### GeO2 (rutile): adjusting biaxial strain in the (001) plane to reach a required density

Problem: determine the biaxial strain in the (001) plane that gives GeO2 (rutile) a density of 6.16 g/cm³ ± 0.01 g/cm³. Method: PET-MAD-S 1.6, as run in UPET 0.3.1. The setting can take only the values -1, -0.5, 0, +0.5 and +1 %, and each run uses one of these.

Starting at 0 %, the calculation gives 6.22 g/cm³. The current value is too high, and stretching a crystal usually lowers its density. Accordingly, +0.5 % is chosen next. It gives 6.18 g/cm³. The change was in the right direction but too small. Going on to +1 % gives 6.13 g/cm³. No setting meets the target. The target of 6.16 g/cm³ lies between the results for +0.5 % and +1 %, which are neighbouring settings, but neither result is within the tolerance. The closest is +0.5 %, with 6.18 g/cm³. A straight line between the two results reaches 6.16 g/cm³ at about +0.70 %.